Which of these 8 crystals of space group P1 that contain sulfur has a band gap of 0.95 eV, within 0.08 eV? I calculate the band gap one candidate at a time, with LDA in VASP 6.6.1.

Known volumes per atom of the candidates, from earlier calculations:

```
candidate      volume per atom (Å³)
Bi4Sb4Te10SeS                30.924
Ba4Se3S5                     28.700
Bi2Sb2Te5S                   30.703
ZrHf3Te2S2O4                 16.079
Hf4SO7                       11.493
AlInCu2SeS3                  19.629
Sc2CdS4                      24.394
Zr3HfTe2S2O4                 16.288
```

Previous results for crystals of space group P1 that contain sulfur link volume per atom and band gap. Those with a larger volume per atom mostly have a smaller band gap, and I choose on that basis.

1. The first calculation, for Bi2Sb2Te5S, gives 0.20 eV.
2. Below target. The next choice is Sc2CdS4, with a smaller volume per atom of 24.394 Å³, giving 2.08 eV.
3. The last two results, joined by a straight line, point to a volume per atom of about 28.186 Å³. I pick Ba4Se3S5, at 28.700 Å³, and get 0.93 eV.

So this is the one, and I stop here.